### Searching crystals that contain aluminium for a desired density

The question here is which of 12 crystals that contain aluminium has a density of 4.94 g/cm³ to within 0.20 g/cm³. We calculate the density candidate by candidate with GAM, using VASP.

For guidance we list the known mean atomic mass of each candidate:

| candidate | mean atomic mass (u) |
|---|---|
| Al7Sb3As4 (R3m) | 61.0 |
| AlCuPd2 (I4/mmm) | 75.8 |
| Al6Sb2AsP3 (P3m1) | 47.8 |
| Sc2Al3InN6 (P-3m1) | 30.8 |
| Al8NiAg7 (Pm-3m) | 64.4 |
| AlFeO3 (R3c) | 26.2 |
| AlWO4 (C2/m) | 45.8 |
| Al2NiRh (Heusler) | 53.9 |
| NbAl3Ni2 (P4/mmm) | 48.5 |
| AlCuPt2 (I4/mmm) | 120.2 |
| AlAg (CsCl type) | 67.4 |
| AlNi (CsCl type) | 42.8 |

Earlier results for crystals that contain aluminium show that those with a higher mean atomic mass mostly have a higher density, and we use this to guide the choice among them.

1. First in line is AlCuPd2. Its density is 8.81 g/cm³.
2. The result exceeds the target, which points to a lower mean atomic mass. We therefore take AlNi (42.8 u) and obtain 5.91 g/cm³.
3. A straight line through the last two results puts the target at a mean atomic mass of about 31.8 u. Of the candidates left, Sc2Al3InN6 comes nearest, with 30.8 u, and it gives 4.97 g/cm³.

This is close enough to 4.94 g/cm³ to satisfy the tolerance, and we take this crystal as the result.